Among 14 crystals that contain aluminium, one is sought whose reflectance at 589 nm equals 18 % to within 1 %. Candidates are calculated in turn with PBEsol, using VASP 6.6.1.

The minimum direct gap of each candidate, known from earlier calculations, is listed in the table below.

| candidate | minimum direct gap (eV) |
|---|---|
| AlCuS2 (I-42d) | 1.764 |
| Sr2TaAlO6 (Fm-3m) | 3.586 |
| AlGa2Ag3S6 (P31c) | 1.238 |
| AlCuO2 (P6_3/mmc) | 2.521 |
| LaScAl2O6 (P-3m1) | 3.890 |
| AlGaCu2Se4 (I-4) | 0.518 |
| Al2AsN (Cm) | 1.649 |
| LaLuAl2O6 (P-3m1) | 3.632 |
| Al2Te3 (I4_1md) | 1.836 |
| AlCuS2 (P6_3/mmc) | 1.533 |
| AlN (wurtzite) | 4.112 |
| La2ScAlO6 (R-3) | 4.429 |
| AlGaAg2Se4 (I-4) | 0.649 |
| TaNbAl2O8 (P2) | 3.581 |

The choice follows a trend seen in earlier results for crystals that contain aluminium, in which a larger minimum direct gap mostly goes with a lower reflectance at 589 nm.

1. Al2AsN is calculated first and gives 33 %.
2. Since the value is too high, AlN is calculated next, its minimum direct gap (4.112 eV) being larger. The result is 14 %.
3. The last two results, joined by a straight line, suggest a minimum direct gap of about 3.593 eV. Among the candidates not yet calculated, Sr2TaAlO6 (3.586 eV) is closest. It gives 15 %.
4. A straight line through the last two results places the target at a minimum direct gap of about 2.008 eV. Of the remaining candidates, Al2Te3 comes nearest (1.836 eV), and it gives 29 %.
5. Drawing a straight line through the last two points, one expects the target at a minimum direct gap of roughly 3.211 eV. TaNbAl2O8, with 3.581 eV, lies nearest to this and yields 17 %.

This crystal therefore meets the requirement, and the search ends.